Target: a minimum direct gap of 2.861 eV, with a tolerance of 0.100 eV, from a pool of 13 crystals that contain germanium. We calculate candidates one by one with r2SCAN in VASP 6.6.1. Before these calculations, the structures had been relaxed with PBE.

For all candidates the mean atomic mass is known in advance:

| candidate | mean atomic mass (u) |
|---|---|
| Zr2SiGeO8 (Cmmm) | 34 |
| Si3GeO8 (Immm) | 24 |
| MgHg3Ge2Se8 (C2) | 100 |
| Si7Ge (P-43m) | 34 |
| SiGeSn2O8 (Pmmm) | 39 |
| Si2GeSnO8 (C2) | 31 |
| Si14GeSn (Amm2) | 37 |
| ZrGe2SnO6 (P4/mmm) | 45 |
| SiGe4PbN8 (C2/m) | 46 |
| Si5GeSn2 (Pm) | 56 |
| MgZnGe2O6 (Pmc2_1) | 33 |
| GeSnSe2 (R3m) | 87 |
| LiGeBO4 (I-4) | 22 |

We can use what is known for crystals that contain germanium. In earlier results, those with a higher mean atomic mass mostly had a smaller minimum direct gap, so that is how we pick.

1. For MgHg3Ge2Se8, the first candidate, the minimum direct gap is 0.830 eV.
2. Too low, which points to a lower mean atomic mass. Si5GeSn2, at 56 u, gives 0.617 eV.
3. That run for Si5GeSn2 moved away from the target. Mean atomic mass does not settle it by itself, and we carry on. Since that is too low, we choose Si3GeO8, with a lower mean atomic mass of 24 u, and obtain 4.171 eV.
4. A linear estimate through the last two points suggests a mean atomic mass near 36 u. Si14GeSn, with 37 u, is the nearest candidate left, and it gives 0.831 eV.
5. Fit a straight line to the last two results and the target falls at a mean atomic mass of roughly 29 u. We take Si2GeSnO8, with 31 u, and get 3.922 eV.
6. A straight line through the last two results puts the target at a mean atomic mass of about 33 u. The nearest remaining candidate is MgZnGe2O6, at 33 u, and it gives 2.863 eV.

That matches the target 2.861 eV within the tolerance, so this is the crystal we wanted.